Looking for the right maximum zone-centre phonon frequency without LO shift among crystals of three elements

Which of 11 crystals of three elements has a maximum zone-centre phonon frequency without LO shift of 787 cm⁻¹, within 20 cm⁻¹? To find out, we calculate the maximum zone-centre phonon frequency without LO shift with r2SCAN in the unnamed plane-wave code, one candidate at a time. The table below collects the volume per atom of each candidate, taken from earlier calculations.

| candidate | structure | volume per atom (Å³) |
|---|---|---|
| GaIn3As4 | Pmm2 | 27.0 |
| ZrVMo2 | P2/m | 16.4 |
| Al2CoO4 | spinel | 9.5 |
| Hf2PC | P-3m1 | 15.2 |
| InAlSb2 | R3m | 32.2 |
| CsGeBr3 | Pnma | 34.7 |
| Hf3MoN4 | P-6m2 | 11.2 |
| Zr2RuC | P6_3/mmc | 15.6 |
| Sc3Ga2N5 | I4/mmm | 10.7 |
| TiAlAg | I4mm | 16.3 |
| VGa3O7 | R3m | 11.9 |

Previous results give us a rule of thumb for crystals of three elements. When their volume per atom is larger, their maximum zone-centre phonon frequency without LO shift is mostly lower, and this guides the choice.

The search begins with Sc3Ga2N5, giving 725 cm⁻¹. The value lies below the target. A crystal with a smaller volume per atom should help, so Al2CoO4 (9.5 Å³) is next, giving 783 cm⁻¹. So this is the crystal we set out to find, and it took two runs to get there.